Dependence of the volume per atom of ZrTi2MoSi8 (C222) on the strain along [001] under uniaxial stress

Which strain along [001] under uniaxial stress brings the volume per atom of ZrTi2MoSi8 (C222) to 14.49 Å³, within 0.01 Å³, was established by successive SevenNet-0 calculations with SevenNet 0.13.0. Only the settings -3.6, -2.4, -1.2 and 0 % can be examined, as the runs are restricted to these values.

The search begins at 0 %, where the value is 14.64 Å³. It is known that stretching a crystal usually gives it more volume. As the result so far was too high, the search continued with −2.4 %, yielding 14.53 Å³. Drawing a straight line through the last two points suggests a setting of about −3.3 %. The calculation at −3.6 %, the nearest possible value, gives 14.49 Å³. This is close enough to the target of 14.49 Å³, and the search ended after three runs.